For ScTaO4 (P2_1), we look for the shear strain between [100] and [010] at which the mean nearest-neighbour distance comes to 2.0202 Å, allowing 0.0007 Å either way. We use CHGNet 0.3.0 in the chgnet package for each calculation. The available settings are 0, +1.5, +3 and +4.5 %, and runs can only be done at these values.

The calculation at +4.5 % comes first and gives 2.0189 Å. Here is what we know so far: the first run used the end of the range, and its value is too low. The remaining settings all lie on one side of it. Trying +3 % next, we get 2.0225 Å. Neither +3 % nor +4.5 % gets within the tolerance, even though the target of 2.0202 Å lies between their results and no setting lies between them. We take +4.5 % as the closest, with 2.0189 Å. For a rough idea, a straight line between the two results meets the target at about +4.0 %.